Crystals of space group C2/m: identification of a crystal with a specified minimum direct gap

Among 8 crystals of space group C2/m, a crystal with a minimum direct gap of 2.7 eV, within 0.2 eV, was sought. The minimum direct gap was calculated for one candidate at a time with PBE in VASP. The mean atomic mass of each candidate, known beforehand, is listed below.

| candidate | mean atomic mass (u) |
|---|---|
| Y2Sc2InN5 | 45 |
| Ag2SiPbS4 | 72 |
| SnPbTeS | 121 |
| Cd2As2O7 | 44 |
| In4GeO8 | 51 |
| Li2CO3 | 12 |
| Rb2MoO4 | 47 |
| Si3SnO8 | 28 |

For crystals of space group C2/m, earlier results indicate that the minimum direct gap tends to be smaller when the mean atomic mass is higher. This was used to select the next candidate.

The search starts with SnPbTeS, which gives 0.2 eV. This is below the target, so a crystal with a lower mean atomic mass was chosen next: Ag2SiPbS4, whose mean atomic mass is 72 u. It gives 0.6 eV. The result is too low. The next candidate, Si3SnO8, has a lower mean atomic mass (28 u) and gives 3.1 eV. Connecting the last two results by a straight line gives a mean atomic mass of about 35 u for the target. The next candidate, Cd2As2O7 (44 u), gives 1.9 eV. The search was stopped after four runs. According to the results so far and the rule used to select candidates, the sought crystal should have a mean atomic mass in the range 28 u to 44 u. No untried candidate lies in this range, and the closest value obtained was 3.1 eV, for Si3SnO8.